The task was to find the share of Se replaced by S at which the Debye temperature of CdSe (zinc blende) reached 197 K, within 2 K. This was determined with PBEsol calculations in VASP. No runs could be made outside the settings 0, 25, 50, 75 and 100 %.

The search started at 25 %, which gave 188 K. This was too low. With only one run, the direction was not yet known, so a second run was made at 50 %. It gave 198 K. The tolerance was met, and the search ended here. An interpolation between the runs put exactly 197 K at approximately 47.5 %.